The question is which share of S replaced by Se brings the density of CdS (rock salt) to 6.716 g/cm³, within 0.050 g/cm³. Each run uses PBE in VASP. The search is limited to runs at 0, 25, 50, 75 and 100 %.

The first run, at 0 %, gives 5.766 g/cm³. The first run sat at the edge of the settings and fell short. Only one side is left to try. 50 % comes next and yields 6.262 g/cm³. On a straight line through the last two points, the target lies at about 96 %. A run at the nearest setting, 100 %, gives 6.713 g/cm³. This is within tolerance of the target, 6.716 g/cm³, and the search ends after three runs.